**Thickness of a film with (100) faces and the mean nearest-neighbour distance of Na2MgCl4 (Pbam)**

At which thickness of a film with (100) faces does the mean nearest-neighbour distance of Na2MgCl4 (Pbam) reach 2.5574 Å, within 0.0010 Å? Calculations with PET-MAD-S 1.6 in UPET answer this question. Calculations can only be run at 6.9, 10.3, 13.7 and 17.2 Å.

The first run, at 17.2 Å, gives 2.5610 Å.

Because the opening run already used the outermost setting and came out too high, the search could move in one direction only. The next run used 13.7 Å, with the result 2.5579 Å.

This meets the target: at 13.7 Å, the value is 2.5579 Å, after two runs in total.